## Searching films with (001) faces that contain oxygen for one with a wanted electron affinity

Finding which of the 11 films with (001) faces that contain oxygen has an electron affinity of 3.7 eV, within 0.1 eV, meant calculating the candidates one after the other, which I did with PBE in GPAW 26.7.0.

From earlier calculations, the mean nearest-neighbour distance of each candidate is already known, as the table below shows.

```
candidate      crystal structure                     film  mean nearest-neighbour distance (Å)
MgO(001)               rock salt                   12.7 Å                                2.120
ZnP2O6(001)                 C2/c                    4.7 Å                                1.576
NaVO3(001)                  C2/c                    8.4 Å                                1.823
HfSiO4(001)               P2_1/c                    7.5 Å                                1.808
KNa2AuO2(001)               Pnnm                    7.9 Å                                2.210
Si2SnO6(001)                C2/c                    5.1 Å                                1.697
SrO(001)                       –  13 Å, Sr at the surface                                2.541
HfSnO4(001)                 P2/c                   10.6 Å                                2.065
SrSnO3(001)                 Pnma                    5.8 Å                                2.090
BiVO4(001)                I4_1/a                    5.9 Å                                1.825
TaNO(001)                 P2_1/c                    7.7 Å                                1.957
```

Among films with (001) faces that contain oxygen, a larger mean nearest-neighbour distance has mostly gone with a smaller electron affinity in earlier results, which helped decide which candidate to try.

The search began with KNa2AuO2(001), at 1.8 eV. Since the result was below the target, I moved to BiVO4(001), with a smaller mean nearest-neighbour distance of 1.825 Å, and got 4.7 eV. A straight line through the last two results puts the target at a mean nearest-neighbour distance of about 1.958 Å. Of the crystals left, TaNO(001) comes nearest, at 1.957 Å, and it gave 4.9 eV. The rule of thumb failed for TaNO(001), whose result lay further from the target, so the mean nearest-neighbour distance alone does not settle it. The search continued from that point. Being too high, the result pointed to a crystal with a larger mean nearest-neighbour distance. That was MgO(001), at 2.120 Å, with a result of 1.6 eV. On a straight line through the previous two points the target falls at a mean nearest-neighbour distance of about 2.016 Å. Taking the nearest candidate left, HfSnO4(001) (2.065 Å), gave 3.8 eV. That matches 3.7 eV, so this crystal is the one the search was after.